Control of the volume per atom of In2AsN (R3m) by the strain along [0001] under uniaxial stress

The volume per atom of In2AsN (R3m) should reach 22.41 Å³, within 0.02 Å³. The strain along [0001] under uniaxial stress needed for this is found from MACE-MPA-0 calculations in MACE. Calculations are available only at the following settings: -2, -1, 0, +1 and +2 %.

The first run, at +2 %, gives 22.50 Å³. It is known that stretching a crystal usually gives it more volume. As the value is too high, the search moves to +1 % and obtains 22.42 Å³. The result meets the target of 22.41 Å³ within the tolerance, so no further run is needed. The search took two runs.